# Screening crystals of space group Pm-3n by density

This search goes through 15 crystals of space group Pm-3n for a density of 3.936 g/cm³, within 0.400 g/cm³. SevenNet-l3i5 calculations in SevenNet 0.13.0 treat one candidate at a time. For every candidate the mean atomic mass is known in advance:

```
candidate	mean atomic mass (u)
Ti3Sb	66.3
V3Sn	67.9
Nb3Ir	117.7
Nb3Sb	100.1
GaW3	155.3
Cr3Rh	64.7
V3As	56.9
Fe3Si	48.9
VSi3	33.8
Nb3Sn	99.4
MgO	20.2
Mn3Ga	58.6
V3Si	45.2
Ta3Si	142.7
Nb3Si	76.7
```

In earlier results for crystals of space group Pm-3n, mean atomic mass and density mostly rise together. A candidate with a higher mean atomic mass is therefore expected to have a higher density.

Starting with MgO gives 2.236 g/cm³. Too low. Next comes VSi3, with a higher mean atomic mass of 33.8 u. Result: 4.079 g/cm³. That matches 3.936 g/cm³ within the tolerance. The search stops after two runs.